## Searching crystals that contain cobalt for a target net spin moment per atom

Which of 10 crystals that contain cobalt has a net spin moment per atom of 0.5 μB, within 0.1 μB? We calculate the net spin moment per atom with PBE in SIESTA, one candidate at a time. Earlier calculations supply the volumes per atom listed here for all candidates.

```
candidate,volume per atom (Å³)
CoRu (CsCl type),12.58
MnFe3Co2 (P-3m1),11.69
FeCo5 (P-3m1),11.08
SrCoSO2 (P4/mmm),14.69
TiMnCo2 (Heusler),12.50
InCo (R-3m),16.25
CaFeCoSb2 (I-4m2),21.07
Co3Ni3Cu2 (P-4m2),11.15
TaCo (CsCl type),14.64
CdCoO2 (P-4m2),13.93
```

Earlier results on crystals that contain cobalt guide the selection. Where the volume per atom is larger, the net spin moment per atom is mostly smaller.

The candidate MnFe3Co2 goes first and gives 2.3 μB. Since the value is too high, we choose CaFeCoSb2, whose volume per atom is larger at 21.07 Å³. Its result is 0.5 μB. This crystal meets the target of 0.5 μB. The search ends after two runs.